## Value of biaxial strain in the (100) plane giving a required density for CeRu2Si2 (I4/mmm)

Runs with MACE-MPA-0 in MACE 0.3.16 determine at which biaxial strain in the (100) plane the density of CeRu2Si2 (I4/mmm) comes to 7.76 g/cm³, within 0.01 g/cm³. No settings other than -3, -2, -1 and 0 % are available for runs.

Starting at 0 % gives 7.68 g/cm³. The current value is too low. It is known that stretching a crystal usually lowers its density. The next setting is therefore -1 %, giving 7.76 g/cm³. This meets the target within the tolerance. The search ends after two runs.